Ionisation energy of HfS2 (CdI2 type) as a function of number of layers

The aim is the number of layers at which HfS2 (CdI2 type) has an ionisation energy of 6.773 eV, within 0.006 eV. Runs with HSE06@PBE in GPAW are used to find it. Geometries were taken from a prior relaxation with PBE+D3(BJ). The available settings are limited to 1, 2, 3 and 5 layers.

Starting at 3 layers gives a value of 6.854 eV. Too high, but the direction is not yet known, so the next run is at 2 layers. It gives 6.864 eV.

Because the last change moved away from the target, the next run goes to 5 layers and yields 6.776 eV. The target is reached at 5 layers, with 6.776 eV. In total, three runs were needed.

The complete sequence of runs is given in the following table.

```
layers	ionisation energy (eV)
3	6.854
2	6.864
5	6.776
```